To find a crystal among 8 films with (110) faces with an ionisation energy of 4.743 eV to within 0.040 eV, sequential PBE+D3 calculations were carried out in GPAW. The calculations were carried out on structures relaxed with PBE.

The following table lists the candidates together with their band gap, taken from earlier calculations.

```
candidate,crystal structure,film,band gap (eV)
SnS2(110),I-42d,8.7 Å,1.61
GaP(110),zinc blende,9.7 Å,1.06
GaAs(110),–,"10 Å, As at the surface",0.88
GaSb(110),zinc blende,4.4 Å,0.94
InCuSe2(110),I-42d,6.2 Å,0.87
CsKTe3(110),Cmc2_1,13.9 Å,0.67
Ga5Sb2As3(110),–,"10 Å, Sb at the surface",0.38
CdTe(110),zinc blende,14.0 Å,1.15
```

Among films with (110) faces, a larger band gap had mostly gone with a higher ionisation energy in earlier results, and this was used to select the next candidate.

1. We began with CsKTe3(110), which gave 4.310 eV.
2. The value lay below the target, and the search moved to a larger band gap. The candidate GaP(110), with a band gap of 1.06 eV, gave 5.360 eV.
3. A linear estimate from the last two results indicated a band gap of about 0.83 eV. The nearest remaining candidate, InCuSe2(110) (0.87 eV), yielded 4.961 eV.

The interval from 0.67 eV to 0.87 eV in band gap was indicated by the results and the search rule as the location of the wanted crystal. No untried candidate lay within it, so the search was closed. The closest computed value was that of InCuSe2(110), 4.961 eV.